# YScIn2N4 (Pmm2): band gap as a function of strain along [100] under uniaxial stress

Calculations with optB88-vdW, performed in SIESTA, were used to establish at which strain along [100] under uniaxial stress the band gap of YScIn2N4 (Pmm2) came to 1.18 eV within a tolerance of 0.01 eV. The calculations were restricted to -0.8, 0, +0.8 and +1.6 %, and no other settings were available.

The first run, at 0 %, gave 1.15 eV. The value was below the target. To establish the direction of change, a second run was made at −0.8 %, and it gave 1.18 eV. This met the target of 1.18 eV within the tolerance, and no further runs were made.